**Matching a target longitudinal speed of sound among crystals that contain nitrogen**

Here we search 14 crystals that contain nitrogen for a longitudinal speed of sound of 7.09 km/s, to within 0.20 km/s. Each candidate is calculated in turn with PET-OMat-S+D3(BJ), using UPET.

For every candidate, earlier calculations provide the volume per atom, listed below.

| candidate | structure | volume per atom (Å³) |
|---|---|---|
| YScN2 | I4_1/amd | 12.85 |
| Sc3In2N5 | R-3m | 11.81 |
| ScAl2Ga2N5 | P-1 | 9.38 |
| Si3Ge2SnN8 | Pm | 11.94 |
| Sc3Al2N5 | Immm | 10.08 |
| InN | zinc blende | 15.77 |
| Si5CN8 | I-4 | 8.91 |
| AlGa3In4N8 | Pm | 13.41 |
| Zr3Ge3N8 | Imm2 | 12.19 |
| Hf2GeN4 | Imma | 12.25 |
| Sc6AlInN8 | C2/m | 11.09 |
| B2PN | Cm | 9.50 |
| TaNbN2 | C2 | 10.80 |
| AlInAsN3 | P2_1 | 13.01 |

For crystals that contain nitrogen, earlier data suggest the volume per atom and the longitudinal speed of sound mostly move in opposite directions: a larger volume per atom usually means a lower longitudinal speed of sound. This steers the search.

Candidate one is Sc3In2N5, and it gives 7.45 km/s. Too high, so the next pick has a larger volume per atom. That is Zr3Ge3N8, at 12.19 Å³, and it comes out at 6.86 km/s. The result is below the target. Moving to a smaller volume per atom, we try Si3Ge2SnN8 (11.94 Å³), which gives 7.45 km/s. The results so far, together with the search rule, narrow the wanted volume per atom to between 11.94 Å³ and 12.19 Å³. Unfortunately, no candidate left to try falls there, so the search ends here. The closest value we saw was 6.86 km/s, for Zr3Ge3N8.